A band gap of 1.5 eV, within 0.1 eV, was sought for MoSeS (P3m1) by varying the number of layers. All runs were performed with rVV10 in VASP. Runs are restricted to the settings 1, 2, 3 and 5 layers.

The first run, at 3 layers, gave 0.7 eV.

As the value was too low and the direction of change was not yet known, a second run was made at 2 layers. It gave 1.2 eV.

The change was in the correct direction but insufficient. A run at 1 layer, further along, gave 1.5 eV.

With this, the target was reached to within the tolerance after three runs in total.